We have 12 crystals that contain nickel and want one with an elastic constant C44 of 171.71 GPa, within 6.00 GPa. The elastic constant C44 is calculated for one candidate at a time, with PET-OMat-S using UPET 0.3.1. Earlier calculations already give the volume per atom of each candidate, as listed in the table below.

```json
[
  {"candidate": "NiCu3Ru (I4mm)", "volume per atom (Å³)": 12.067},
  {"candidate": "In2CoNi2 (P3m1)", "volume per atom (Å³)": 16.035},
  {"candidate": "MnNi4Ge3 (Im-3m)", "volume per atom (Å³)": 12.548},
  {"candidate": "NiCu2Ag (I-4m2)", "volume per atom (Å³)": 12.956},
  {"candidate": "NiCuIr (P3m1)", "volume per atom (Å³)": 12.696},
  {"candidate": "MnNi5Ir6 (P4/mmm)", "volume per atom (Å³)": 12.741},
  {"candidate": "Co3NiCu8Ag4 (P3m1)", "volume per atom (Å³)": 13.209},
  {"candidate": "NiSiGe (half-Heusler)", "volume per atom (Å³)": 14.511},
  {"candidate": "NiRhPb4 (I422)", "volume per atom (Å³)": 22.595},
  {"candidate": "Mn2FeNi (P4/mmm)", "volume per atom (Å³)": 10.847},
  {"candidate": "ZnNiCuPd (F-43m)", "volume per atom (Å³)": 12.864},
  {"candidate": "FeNi5Pt2 (P4/mmm)", "volume per atom (Å³)": 12.187}
]
```

Since earlier results for crystals that contain nickel show that a larger volume per atom mostly goes with a lower elastic constant C44, we can use the volume per atom to guide the choice.

First we calculate FeNi5Pt2 and obtain 126.51 GPa. Below the target: a smaller volume per atom is needed, and Mn2FeNi, at 10.847 Å³, gives 172.42 GPa. That is close enough to 171.71 GPa, and the search ends with this crystal.